Solution: choosing one of the crystals that contain cobalt by its band gap on the k-point mesh

I want to find, among 8 crystals that contain cobalt, one with a band gap on the k-point mesh of 2.9 eV within 0.1 eV. Each candidate is calculated separately with PBE+U in VASP 6.6.1. Zero stands for any gap under 0.1 eV. The table below shows the formation energy for every candidate, taken from earlier calculations.

| candidate | formation energy (eV/atom) |
|---|---|
| Li4Co3TeO8 (R-3m) | -1.776 |
| Ba3CoIr2O9 (P6_3/mmc) | -2.084 |
| ScCoF5 (Cmcm) | -3.366 |
| Na2CoSi2O6 (Fdd2) | -2.627 |
| PrCoO3 (Pnma) | -2.559 |
| Ba4Mg3CoF16 (Cm) | -3.848 |
| CoP2O4 (P4_2/mbc) | -1.760 |
| Sr2Tl2CoO6 (Cmce) | -1.871 |

In earlier results for crystals that contain cobalt, the band gap on the k-point mesh is mostly smaller when the formation energy is higher. This tells me which candidate to try.

My first choice is Ba4Mg3CoF16, which gives 3.4 eV.

The value is too high, so the next candidate is ScCoF5, with a higher formation energy of -3.366 eV/atom. It yields 3.3 eV.

To bring the value down I need a higher formation energy, so I calculate PrCoO3 (-2.559 eV/atom) and find 1.3 eV.

Too low. I move to a lower formation energy and choose Na2CoSi2O6 (-2.627 eV/atom), which gives 3.1 eV.

Answer: no match found. Going by the results so far and the rule I followed, the formation energy of the wanted crystal should lie between -2.627 eV/atom and -2.559 eV/atom. No untried candidate falls in this interval. The nearest value came from Na2CoSi2O6, with 3.1 eV.